The ionisation energy of Ca3BN3 (P4/mmm) should reach 3.681 eV, within 0.001 eV. The thickness of a film with (110) faces needed for this is found from HSE06@PBE calculations in GPAW. Before these calculations, the structures had been relaxed with PBE. Calculations are available only at the following settings: 5.1, 7.6, 10.1 and 12.6 Å.

Starting at 7.6 Å, the value comes out as 3.679 eV. The value is too low. With only one run the direction is unknown, so a second run follows at 10.1 Å, giving 3.563 eV. The last step led away from the target. At 5.1 Å, on the other side, the value is 3.681 eV. With this value inside the tolerance, the search is complete after three runs.

All runs, in the order performed, are collected in the table below.

\begin{tabular}{lr}
\hline
thickness (Å) & ionisation energy (eV) \\
\hline
7.6 & 3.679 \\
10.1 & 3.563 \\
5.1 & 3.681 \\
\hline
\end{tabular}